Here we search for the biaxial strain in the (001) plane at which the volume per atom of ZrSn2S6 (C2/m) equals 23.05 Å³ to within 0.04 Å³, using r2SCAN+D3(BJ) in VASP. Calculations are only available at the following settings: -2.25, -1.5, -0.75 and 0 %.

To begin with, we calculate at −0.75 % and get 22.80 Å³.

The value so far is too low. Since stretching a crystal usually gives it more volume, the next setting to try is 0 %, which gave 23.03 Å³. This is close enough to the target of 23.05 Å³, and the search ends after two runs.